This search looks among 13 crystals that contain copper for one with a maximum zone-centre phonon frequency without LO shift of 251.40 cm⁻¹, within 7.00 cm⁻¹. Candidates are calculated one by one with r2SCAN in the unnamed code.

The table below gives the mean atomic mass of each candidate, which is already known.

```
candidate	mean atomic mass (u)
Hf2AlCu (P4/mmm)	112
Cu3Pt (Cu3Au type)	96
Cu2AgSbSe4 (I-42m)	84
CaCuO2 (P4/mmm)	34
Cu3AsS4 (P-43m)	49
Al3NiCu (P3m1)	41
CuIr2W (P4/mmm)	158
Cu2HgSnTe4 (I-42m)	120
TiCu (R-3m)	56
NiCuSn (P3m1)	80
Cu2ZnSnS4 (P-42m)	55
ZnCu2GeSe4 (I-4)	73
Cu2Au (cubic Laves)	108
```

For crystals that contain copper, earlier results link the mean atomic mass and the maximum zone-centre phonon frequency without LO shift. A higher mean atomic mass mostly means a lower maximum zone-centre phonon frequency without LO shift. The choice of candidates follows this rule. CuIr2W is the first candidate. It gives 232.79 cm⁻¹. The value falls short of the target. Cu2HgSnTe4, whose mean atomic mass is lower at 120 u, is calculated next. It gives 186.78 cm⁻¹. The result for Cu2HgSnTe4 went the wrong way. The mean atomic mass is clearly not the only factor. The search goes on. Since the value is too low, we move to a lower mean atomic mass. The candidate is Cu3Pt (96 u), which gives 232.92 cm⁻¹. By a linear estimate, the target needs a mean atomic mass of about 86 u. Among the remaining crystals, Cu2AgSbSe4 is closest at 84 u. Its result is 216.29 cm⁻¹. The result for Cu2AgSbSe4 moved away from the target, against the rule of thumb. So the mean atomic mass is not all that counts. The search goes on. Since the value is too low, we move to a lower mean atomic mass. The candidate is ZnCu2GeSe4 (73 u), which gives 255.75 cm⁻¹. This is the crystal we were looking for. No more candidates are needed.